Let's find, for GaAlAs2 (P3m1), the biaxial strain in the (0001) plane at which the minimum direct gap is 1.56 eV, allowing 0.01 eV either way. The calculations are done with HSEsol in VASP. Before any of these calculations, the crystal structures had been relaxed with PBEsol, which is another method. The runs available to us cover -2.4, -1.6, -0.8 and 0 %, and nothing in between.

We start at −2.4 % and get 1.70 eV. Look at where we started: an end of the range, and the value was already too high. Only one direction is left, so we go to −0.8 %, which gives 1.57 eV. Here the result is inside the tolerance, and the search is done after two runs.